**Searching crystals of space group P-3m1 for a target effective hole mass**

This part records a search among 11 crystals of space group P-3m1 for an effective hole mass of 1.5 mₑ, within 0.1 mₑ. Each candidate was calculated on its own with rev-vdW-DF2 in VASP. From earlier calculations I already have the minimum direct gap of every candidate. They are listed here:

| candidate | minimum direct gap (eV) |
|---|---|
| TiSb2O6F2 | 1.41 |
| GeH | 0.72 |
| Mg2Sb2O5 | 1.56 |
| GeSnS4 | 1.02 |
| Si3H | 1.37 |
| Sr2Bi2Se5 | 0.58 |
| ZrSn2S6 | 1.44 |
| Sc2GeSb2S7 | 0.76 |
| Ga2Ge2O5 | 0.97 |
| Lu2Ge2Te5 | 0.91 |
| Ba2Bi2Se5 | 0.45 |

In my earlier results for crystals of space group P-3m1, those with a larger minimum direct gap mostly also have a larger effective hole mass. I used this to guide the choice, but only within crystals of space group P-3m1.

I calculated Ba2Bi2Se5 first. The result was 0.5 mₑ.

That is too low, so I moved to a crystal with a larger minimum direct gap: Ga2Ge2O5, at 0.97 eV. It gave 1.1 mₑ.

A linear estimate from the last two results points to a minimum direct gap of about 1.32 eV. Among those left, Si3H with 1.37 eV comes closest, and its result was 0.3 mₑ.

Si3H did not follow the rule of thumb: its result moved away from the target. So the minimum direct gap is only part of the picture, and the search continued. To bring the value up, I turned to a crystal with a larger minimum direct gap. That was ZrSn2S6, at 1.44 eV, which gave 0.9 mₑ.

Following a straight line through the last two results leads to a minimum direct gap of about 1.51 eV. I ran Mg2Sb2O5, the nearest remaining candidate at 1.56 eV, and obtained 1.5 mₑ.

With this result within the tolerance, the search is over after five runs, and this is the crystal I was after.